The target is an electron affinity of 6.28 eV, within 0.08 eV. The candidates are 12 films with (010) faces that contain oxygen. Each run uses PBE in VASP on one candidate. The crystal structures had been relaxed with PBEsol before these calculations. The table shows the band gap for each candidate. These values were obtained in earlier calculations.

```
candidate       crystal structure    film  band gap (eV)
NbGaO4(010)                  Cmmm   6.7 Å          2.929
TaAlO4(010)                  Pbcn  11.3 Å          3.410
Sr2ZnWO6(010)              P2_1/c  11.2 Å          2.207
Nb2O5(010)                   Pmmn  19.3 Å          1.269
SnSiO4(010)                  Cmmm  16.1 Å          1.487
BaSr4O5(010)                 Immm  10.4 Å          2.331
Ge2PNO(010)                    Cc  12.4 Å          1.330
HfTiO4(010)              P2_12_12   7.6 Å          2.619
Al2SiGeO7(010)                 Cm   7.8 Å          2.904
Ta2O5(010)                   Cmmm  19.5 Å          0.969
Si2N2O(010)                Cmc2_1   5.5 Å          2.652
Au2O3(010)                   Fdd2   9.6 Å          0.229
```

Among films with (010) faces that contain oxygen, a larger band gap mostly goes with a smaller electron affinity. The search uses this to pick candidates. The first candidate is NbGaO4(010). Its electron affinity comes out as 4.30 eV. This is below the target. The next crystal is Ge2PNO(010), whose band gap of 1.330 eV is smaller. It gives 4.31 eV. The value is below the target. The next candidate should have a smaller band gap. Au2O3(010) has 0.229 eV, and it gives 6.26 eV. The tolerance is met. The search ends after three runs.